Among 12 crystals that contain niobium, we seek one whose formation energy is −2.0620 eV/atom within 0.0900 eV/atom, calculating candidates one by one with r2SCAN in VASP.

The search can draw on the mean atomic mass, which is known for every candidate:

| candidate | structure | mean atomic mass (u) |
|---|---|---|
| NbNiO4 | P2/c | 36 |
| ZrHfNbVO8 | I-4 | 45 |
| Nb2VN3 | P-6m2 | 46 |
| Nb3AsP2 | C2 | 69 |
| NbVMo2O8 | P2/m | 39 |
| NbV3Se8 | C2/m | 73 |
| NbIn | R-3m | 104 |
| Nb5Pt3Si8 | Pm | 80 |
| Nb8Sn | I4/mmm | 96 |
| NbMoS4 | Pmn2_1 | 53 |
| NbAl | Cmme | 60 |
| NbN | wurtzite | 53 |

Earlier results show a trend among crystals that contain niobium: the mean atomic mass and the formation energy mostly rise together, so a higher mean atomic mass points to a higher formation energy. The candidates are chosen accordingly.

The first candidate is NbN, with a formation energy of −0.9511 eV/atom. The value is too high, which points to a lower mean atomic mass. The next candidate, NbNiO4 at 36 u, gives −2.1092 eV/atom. This crystal meets the target of −2.0620 eV/atom, so the search ends after two runs.